To identify which of 14 crystals of space group I4/mmm has a maximum zone-centre phonon frequency without LO shift of 291.2 cm⁻¹, within 20.0 cm⁻¹, candidates are calculated singly with PBEsol in the unnamed code.

Earlier calculations give the following values of volume per atom for the candidates.

```
candidate,volume per atom (Å³)
W3As4,15.758
HfTi2CN2,10.349
CaC2,15.416
Sn5Te4Se,30.154
Hf8Cr,20.261
Nb2Au3,16.972
Ti2Ta3,17.090
SrAl4,21.764
SrVPb2,27.944
SrRu2As2,19.042
K2Na3I5,37.166
K2Na3Br5,29.994
K2Na3Cl5,25.721
AlCd2Cu5,13.671
```

The choice of candidates follows a trend seen in earlier results for crystals of space group I4/mmm, where a larger volume per atom mostly goes with a lower maximum zone-centre phonon frequency without LO shift.

1. Candidate 1 is Sn5Te4Se, and the result is 127.5 cm⁻¹.
2. This is below the target, so the next candidate has a smaller volume per atom: SrVPb2, with a volume per atom of 27.944 Å³. It gives 208.7 cm⁻¹.
3. Linear estimation from the last two results places the target near a volume per atom of 25.699 Å³. The closest remaining candidate is K2Na3Cl5, at 25.721 Å³, which gives 230.7 cm⁻¹.
4. A straight line through the last two results puts the target at a volume per atom of about 19.608 Å³. Of the remaining candidates, SrRu2As2 comes nearest (19.042 Å³) and gives 280.5 cm⁻¹.

This matches the target within the tolerance, so this crystal is the one sought.